We ask at which biaxial strain in the (001) plane the mean nearest-neighbour distance of Si2Ge (C2/m) reaches 2.376 Å, within 0.004 Å. PW91 calculations in SIESTA 5.4.2 answer this. Calculations are available only at -3, -1.5, 0, +1.5 and +3 %.

The first run, at 0 %, gives 2.395 Å. The value so far is too high. Since stretching a crystal usually moves its atoms apart, the next run uses -3 %. It gives 2.355 Å.

A straight line through the last two points meets the target near -1.4 %. We take -1.5 %, the nearest setting, which gives 2.375 Å. This value is close enough to 2.376 Å. The search is complete after three runs.